## Matching a target transverse strain in TiSiC2 (P6_3mc) through the strain along [11-20] under uniaxial stress

Which strain along [11-20] under uniaxial stress brings the transverse strain of TiSiC2 (P6_3mc) to -0.420 %, give or take 0.060 %? The calculations below, done with MACE-MPA-0 in MACE, settle it. Runs were only possible at -1.5, -0.75, +0.75 and +1.5 %, so the answer is limited to those points.

At -0.75 %, the first calculation comes out at 0.254 %. So far the result is too high, and a crystal that is stretched in one direction usually shrinks across it. That points to +0.75 %, and running it gave -0.276 %. Drawing a straight line through the last two points puts the target near +1.16 %. At +1.5 %, the closest setting available, the result is -0.567 %. In the end no available setting works. The target, -0.420 %, lies between the results of the neighbouring settings +0.75 % and +1.5 %, and both fall outside the tolerance. +0.75 % is closest, at -0.276 %, and a straight-line estimate between the two puts the target near +1.12 %.